## Crystals that contain indium: selection by effective hole mass

Which of 11 crystals that contain indium has an effective hole mass of 1.621 mₑ, within 0.010 mₑ? The effective hole mass is calculated for one candidate at a time with r2SCAN in the unnamed code.

Values of the band gap from earlier calculations are given for each candidate in the table below.

```
candidate	structure	band gap (eV)
Al3GaIn2P6	P-4m2	1.89
Al5InP6	P31m	2.19
ScIn2BN4	P3m1	0.95
CuInS2	P-4m2	0.32
LaInSe3	Pnma	1.28
GaInAs2	Pmn2_1	0.34
ThIn4C4	I4/m	0.43
GaIn5As3P3	P31m	0.52
Al2InAsP2	P3m1	1.71
AlGa2In3P6	Cm	1.52
Sc3Ga4InO12	C2/m	3.27
```

Among crystals that contain indium, a larger band gap has mostly gone with a larger effective hole mass in earlier results, and the choice is guided by this.

The first candidate is CuInS2, with an effective hole mass of 0.223 mₑ.

The result falls short of the target. The next candidate is therefore Sc3Ga4InO12, whose band gap is larger at 3.27 eV, and it yields 1.618 mₑ.

As the value meets the target of 1.621 mₑ within the tolerance, the search ends with this crystal.